## The strain along [001] under uniaxial stress that gives Al2InBN4 (P-42m) a chosen volume per atom

The task is to find a strain along [001] under uniaxial stress for Al2InBN4 (P-42m). At that strain along [001] under uniaxial stress, the volume per atom should be 10.30 Å³, within 0.01 Å³. Calculations with PBEsol in VASP answer this. The settings at which a calculation may be performed are restricted to -2, -1, 0, +1 and +2 %.

Start at 0 %. The result is 10.22 Å³.

So far the result was too low. It is known that stretching a crystal usually gives it more volume. That pointed to +1 % as the next setting. The run gave 10.26 Å³.

A linear estimate puts the target near +2.0 %. The nearest setting available is +2 %. There the result is 10.30 Å³.

This result is within the tolerance. In total the search used three runs.